At which pressure does the Fermi velocity of AlMoN2 (P-3m1) reach 6.62 ×10⁵ m/s, within 0.01 ×10⁵ m/s? We answer this with PBEsol calculations in Quantum ESPRESSO 7.5. Runs can be performed at 0, 1.5, 3 and 6 GPa, but not at any intermediate setting.

At 0 GPa, the first result is 6.56 ×10⁵ m/s. The first run used an end setting of the range and gave a value that is too low, so only settings on one side remain. We therefore continue with 1.5 GPa, which gives 6.59 ×10⁵ m/s.

The last two runs suggest, on a straight line, a setting of about 3.0 GPa. We use 3 GPa and get 6.62 ×10⁵ m/s. This matches the target of 6.62 ×10⁵ m/s within the tolerance, so the search ends.